Among 13 crystals of the Cu3Au type, one is sought with a transverse speed of sound of 2.21 km/s, within 0.05 km/s. Since each transverse speed of sound must be calculated with SevenNet-l3i5 in SevenNet, the candidates are taken one by one.

The mean nearest-neighbour distance of each candidate is known from earlier calculations and is listed in the following table.

| candidate | mean nearest-neighbour distance (Å) |
|---|---|
| Mn3Pt | 2.5964 |
| TiNi3 | 2.5501 |
| AuPd3 | 2.8319 |
| Ni3Pd | 2.5798 |
| TiZn3 | 2.7758 |
| TiPd3 | 2.7784 |
| Mn3Sb | 2.6959 |
| ZrIr3 | 2.8187 |
| HfCo3 | 2.6363 |
| TiPt3 | 2.7940 |
| MnCu3 | 2.6096 |
| Pd3Ir | 2.7805 |
| MnNi3 | 2.5180 |

Among crystals of the Cu3Au type, a larger mean nearest-neighbour distance has mostly been found together with a lower transverse speed of sound in earlier results. The search makes use of this.

The search opens with Mn3Pt. Its transverse speed of sound is 2.62 km/s. Too high. We move to a larger mean nearest-neighbour distance and take Mn3Sb, whose mean nearest-neighbour distance is 2.6959 Å. The result is 3.22 km/s. For Mn3Sb, the value moved away from the target, contrary to the rule of thumb. Evidently the mean nearest-neighbour distance does not decide the outcome alone, and the search goes on. Since the value lies above the target, AuPd3 follows, with its larger mean nearest-neighbour distance of 2.8319 Å. It yields 1.85 km/s. From the last two results, a linear estimate places the target near a mean nearest-neighbour distance of 2.7962 Å. TiPt3, with 2.7940 Å, is the nearest candidate left and gives 2.06 km/s. A linear estimate from the last two results suggests a mean nearest-neighbour distance of about 2.7669 Å. The closest remaining candidate is TiZn3, at 2.7758 Å, which yields 2.33 km/s. The value is above the target, which points to a larger mean nearest-neighbour distance. Accordingly, Pd3Ir (mean nearest-neighbour distance 2.7805 Å) is calculated and gives 2.16 km/s. The result falls within the tolerance, and the search among the crystals stops here after six runs.